Here the goal is a minimum direct gap of 0.7 eV, to within 0.1 eV, among 10 crystals that contain cadmium. I did the calculations one by one with r2SCAN in the unnamed code. The table below lists the formation energy of every candidate, as known from earlier calculations.

| candidate | formation energy (eV/atom) |
|---|---|
| AlGaCdSe4 (I-4) | -0.86 |
| HgCdTe2 (R3m) | -0.38 |
| ZnCdSb2O7 (Imma) | -1.52 |
| Zn5Cd2Te6S (R3m) | -0.56 |
| Cd4PbS5 (C2/m) | -0.73 |
| Cd2HgSeS2 (Cm) | -0.61 |
| ZnCd3Se4 (P-43m) | -0.77 |
| Mg2ZnCdTe4 (Pm) | -0.80 |
| Ca2CdO3 (P-3m1) | -2.58 |
| Ga2CdSe4 (I-4) | -0.75 |

I chose the next candidate using a trend from earlier results: for crystals that contain cadmium, a higher formation energy mostly means a smaller minimum direct gap.

1. The first candidate is Mg2ZnCdTe4, and its minimum direct gap comes out as 2.0 eV.
2. With the value too high, the next candidate is HgCdTe2, with a higher formation energy (-0.38 eV/atom). It yields 0.2 eV.
3. The straight line through the last two points hits the target around a formation energy of -0.50 eV/atom. Zn5Cd2Te6S is closest among the rest, with -0.56 eV/atom, and gives 0.7 eV.

This crystal is the one I was searching for.